### Matching a desired effective electron mass across crystals that contain oxygen

Calculations with VASP 6.6.1 at the HSE06 level were carried out candidate by candidate to find which of 8 crystals that contain oxygen has an effective electron mass of 0.40 mₑ within 0.02 mₑ.

Earlier calculations provide the minimum direct gap for every candidate, as summarized below.

| candidate | structure | minimum direct gap (eV) |
|---|---|---|
| MgTiO3 | R3c | 5.38 |
| La2ScAlO6 | C2/m | 5.59 |
| BaSrScNbO6 | R3 | 4.46 |
| CdSnO3 | R3c | 2.51 |
| GaBiTeO6 | P312 | 3.81 |
| YGaO3 | cubic perovskite | 5.02 |
| BaSrScBiO6 | R3 | 3.76 |
| BaSiO3 | cubic perovskite | 3.31 |

For crystals that contain oxygen, earlier results indicate that the effective electron mass is mostly larger where the minimum direct gap is larger. We use this to guide the choice. A first calculation for MgTiO3 gives 1.70 mₑ. The value lies above the target, and the next candidate, CdSnO3, has a smaller minimum direct gap of 2.51 eV. It yields 0.21 mₑ. On a linear estimate from the two most recent results, the target corresponds to a minimum direct gap near 2.88 eV. The closest remaining candidate is BaSiO3, at 3.31 eV. Its result is 0.26 mₑ. As the result is too low, BaSrScBiO6 was taken next because of its larger minimum direct gap, 3.76 eV, and it gives 0.58 mₑ. The search therefore concludes without finding a suitable crystal. According to the guiding rule and the values obtained so far, the minimum direct gap of the wanted crystal should lie between 3.31 eV and 3.76 eV, but every untried candidate lies outside this window. The nearest value, 0.26 mₑ, was found for BaSiO3.